PET-OMAD-S calculations in UPET are used to identify, among 11 crystals that contain phosphorus, a crystal whose elastic constant C33 equals 194 GPa within 8 GPa. One candidate is calculated at a time. The volume per atom of each candidate, as known from earlier calculations, is listed in the following table.

```
candidate,structure,volume per atom (Å³)
TaNb2P3,I4/mmm,16.020
SrPd2P2,I4/mmm,17.152
AlGa5In2P8,P3m1,21.452
CdGeP2,I-42d,22.124
AlIn2P3,I-4m2,23.614
Li2CuPS4,I-4,18.219
Al8SbAsP6,R3m,21.667
Al6PN5,P3m1,11.720
Y2GaP3,P-6m2,20.554
MgGa2P2,P6_3/mmc,19.020
Al5As2P3,R3m,21.397
```

Candidates are selected on the basis that, for crystals that contain phosphorus, earlier results mostly link a larger volume per atom with a lower elastic constant C33. Li2CuPS4 is calculated first and gives 59 GPa. As the result is too low, Al6PN5 is calculated next, its volume per atom of 11.720 Å³ being smaller. It yields 307 GPa. Taking a straight line through the preceding two results, a volume per atom near 14.681 Å³ is predicted. Among the remaining crystals, TaNb2P3 (16.020 Å³) is nearest and yields 305 GPa. As the result is too high, SrPd2P2 is calculated next, its volume per atom of 17.152 Å³ being larger. It yields 191 GPa. This crystal is therefore the one sought, and the search was ended after four runs.